Calculations with MACE-MPA-0 in MACE are used to find which of 17 crystals of space group P-62m has a maximum zone-centre phonon frequency without LO shift of 441.7 cm⁻¹, within 10.0 cm⁻¹. They are made for one candidate at a time.

The table below lists the bulk modulus of each candidate, as known from earlier calculations.

| candidate | bulk modulus (GPa) |
|---|---|
| HfCoB | 210.5 |
| TiNbGe | 183.9 |
| Ti6SiGe2 | 151.5 |
| Ti3Co3SiGe2 | 181.9 |
| Ta5NbN6 | 353.1 |
| Sc6VTe2 | 61.2 |
| BaLiP | 37.9 |
| ZrMoSi | 198.4 |
| TiVGe | 155.8 |
| Zr6TiTe2 | 107.5 |
| HfRuB | 216.0 |
| Zr3Al3Cu2Pt | 114.8 |
| Nb6As5P | 164.3 |
| TiNiGe | 159.2 |
| ZrTiGe | 140.6 |
| TiTaGe | 195.4 |
| Zr3Al3Cu2Pd | 111.8 |

Earlier results for crystals of space group P-62m show that those with a higher bulk modulus mostly have a higher maximum zone-centre phonon frequency without LO shift. This guides the choice of the next candidate. For Ta5NbN6, the first candidate, the calculation gives a maximum zone-centre phonon frequency without LO shift of 502.1 cm⁻¹. Since the value is too high, the next candidate is HfRuB, with a lower bulk modulus of 216.0 GPa. Its result is 444.0 cm⁻¹. This crystal satisfies the search, which ends here after two runs.